I wanted to find the pressure at which Na2AsPH8O10 (Pm) had a band gap of 4.57 eV, to within 0.02 eV, and ran PBEsol calculations in CP2K to find it. The crystal structures had been relaxed with r2SCAN before these calculations. I was limited to runs at 0, 3, 6 and 9 GPa, so no intermediate settings were tried.

At 0 GPa, the first result was 4.30 eV.

The result from the first run, made at an end setting, was too low. Because no setting existed past that end, the search could only continue in one direction, and 3 GPa gave 4.48 eV.

Still not far enough, though the direction was right, so I continued to 6 GPa. That gave 4.58 eV.

The result was within the tolerance, which ended the search after three runs.